## Finding the share of As replaced by Sb that gives Ga2In2AsP3 (Pmm2) a chosen band gap

The task is to find the share of As replaced by Sb at which the band gap of Ga2In2AsP3 (Pmm2) reaches 0.828 eV, within 0.040 eV. We answer this with HSEsol calculations in VASP. The geometries used here come from an earlier relaxation with PBEsol. In this workflow the setting can take the values 0, 33.3, 66.7 and 100 % and nothing in between.

The search begins with a run at 0 %, which gives 1.383 eV. The first run used the setting at one end of the available range, and its result was too high. That leaves only the settings on one side, so the workflow moves on to 33.3 %, which gives 1.107 eV.

The linear estimate from the last two runs is about 67 %, so the next run is at 66.7 %, the nearest available setting. It gives 0.833 eV. Since this is close enough to 0.828 eV, within the tolerance, no further runs are needed. The search took three runs in total.